At which biaxial strain in the (001) plane does Hf5TiC2N4 (C2/m) reach a density of 12.101 g/cm³, within 0.010 g/cm³? This is determined by calculations with r2SCAN in VASP. No runs are provided outside the set 0, +0.5, +1 and +1.5 %.

The search starts at 0 %, which gives 12.284 g/cm³. The current value is too high. Since stretching a crystal usually lowers its density, the next setting is +0.5 %, which gives 12.192 g/cm³. The last two runs, joined by a straight line, give an estimate of +0.99 %. At +1 %, the nearest setting available, the result is 12.100 g/cm³. That lies within the tolerance, so no further runs are made.

The following table lists every run described above, in order of execution.

```
strain (%),density (g/cm³)
0,12.284
0.5,12.192
1,12.100
```